For GaIn2Sb2As (Imm2), we look for the strain along [010] under uniaxial stress at which the volume per atom equals 32.139 Å³ within 0.020 Å³. Each run uses PBE in VASP. We can run the calculation only at 0, +0.75, +1.5 and +2.25 %.

At 0 %, the starting point, the calculation yields 31.913 Å³.

The value so far is too low. Since stretching a crystal usually gives it more volume, the next run moves to +0.75 %, which gives 32.031 Å³.

From a linear estimate through the last two points, the target lies at about +1.44 %. At +1.5 %, the closest available setting, the calculation gives 32.147 Å³.

Here the result reaches the target of 32.139 Å³ within the tolerance, and the search ends.